The volume per atom of crystals of three elements: locating a match

Which of 13 crystals of three elements has a volume per atom of 21.037 Å³, within 0.900 Å³? We calculate the volume per atom one candidate at a time with PBEsol in VASP. Each candidate comes with a known mean atomic mass, listed below.

| candidate | structure | mean atomic mass (u) |
|---|---|---|
| GaAl3N4 | Pmm2 | 26 |
| BaAu2S2 | I4/mmm | 119 |
| YGa3N4 | Amm2 | 44 |
| K6TeC | P-6m2 | 47 |
| Li3NbO4 | I-42m | 22 |
| Ag2RhRu | P4/mmm | 105 |
| Cs4Au6S5 | P31m | 125 |
| ZrNb3O8 | I-42m | 41 |
| MgMnO3 | I4/mcm | 25 |
| ZrTa3Si4 | Cmc2_1 | 93 |
| CoNiCu2 | P3m1 | 61 |
| Ba3WO6 | Fm-3m | 69 |
| SnPbF4 | P4/mmm | 67 |

Among crystals of three elements, a higher mean atomic mass mostly goes with a larger volume per atom, according to earlier results. This guides our choice of candidates.

1. First we compute Li3NbO4 and find a volume per atom of 11.311 Å³.
2. Since the value is too low, we choose CoNiCu2, with a higher mean atomic mass of 61 u, and obtain 10.826 Å³.
3. CoNiCu2 goes against the rule of thumb and moves away from the target. The mean atomic mass alone does not decide, and we go on. We need a higher mean atomic mass and take Ag2RhRu, with 105 u. It returns 15.163 Å³.
4. That is too low, so we take a crystal with a higher mean atomic mass: Cs4Au6S5, with 125 u. It gives 32.224 Å³.
5. Fitting a straight line to the last two results places the target at a mean atomic mass of about 112 u. BaAu2S2, at 119 u, is the closest of those left, and its result is 21.339 Å³.

That matches the target 21.037 Å³ within the tolerance, and the search stops at this crystal after five runs.